Share of Au replaced by Ag and the transverse speed of sound of CsAuO (I4/mmm)

The aim was to find the share of Au replaced by Ag at which the transverse speed of sound of CsAuO (I4/mmm) reached 1.311 km/s, within 0.005 km/s. Each run was an r2SCAN+rVV10 calculation in the unnamed plane-wave code. Runs were possible only at 0, 25, 50, 75 and 100 %.

The first calculation was done at 50 % and gave 1.278 km/s.

The result lay below the target, and a second point was needed to find the direction. At 25 % the value was 1.257 km/s.

From the last two runs, a linear estimate placed the target near 89 %. The closest setting that could be used was 100 %, where the value was 1.342 km/s.

A straight line through the last two runs reached the target at about 73 %. The nearest available setting was 75 %, which gave 1.310 km/s.

This met the target within the tolerance. In all, four runs were made.